The question is which strain along [010] under uniaxial stress brings the transverse strain of AlGa6InP8 (Pm) to -0.68 %, within 0.07 %. Each run uses CHGNet 0.3.0+D3(BJ) in the chgnet package. Only the settings -1.6, -0.8, +0.8 and +1.6 % are available for runs.

Run one: -0.8 %, with 0.33 %. So far the result is too high, and a crystal that is stretched in one direction usually shrinks across it. The search therefore moves to +0.8 %: -0.32 %.

The last two runs, joined by a straight line, point to about +1.69 %. +1.6 % is the closest available and gives -0.68 %. The result lies within tolerance, and the search is complete after three runs.